Task: which of 13 crystals of space group Pm that contain phosphorus has a bulk modulus of 71 GPa, within 1 GPa? We calculate the bulk modulus with PET-OMAD-S in UPET 0.3.1, one candidate at a time.

Earlier calculations give the formation energy of each candidate. The table lists them.

| candidate | formation energy (eV/atom) |
|---|---|
| Ga3InAs2P2 | -0.29 |
| Al10Sb5As2P3 | -0.28 |
| AlGa7As5P3 | -0.36 |
| Ga5InAs4P2 | -0.30 |
| In2AsP | -0.20 |
| AlGa3SbAs2P | -0.28 |
| Al4AsP3 | -0.26 |
| AlGa3Sb3P | -0.15 |
| In8As7P | -0.20 |
| Al3GaSb2AsP | -0.26 |
| Ga3InSbAs2P | -0.20 |
| AlIn3As3P | -0.26 |
| AlGaIn6P8 | -0.25 |

Which candidate comes next? For crystals of space group Pm that contain phosphorus, earlier results help. A higher formation energy there mostly means a lower bulk modulus.

The search begins with AlIn3As3P, which gives 60 GPa. Too low. We move to a lower formation energy and choose AlGa7As5P3, whose formation energy is -0.36 eV/atom. The result is 70 GPa. This matches the target of 71 GPa. The search ends here.